For Al2Au (antifluorite), we search for the strain along [001] under uniaxial stress that gives a volume per atom of 18.04 Å³ within 0.01 Å³, calculating each setting with PBEsol in GPAW. Keep in mind that calculations are available only at -1.5, -0.75, 0, +0.75 and +1.5 %, so the answer has to be one of these settings.

Starting at 0 %, we find 18.10 Å³. So far the result is too high. Recall that stretching a crystal usually gives it more volume. Following that, we try -1.5 % next and obtain 18.04 Å³. The result lies within the tolerance, and we are done.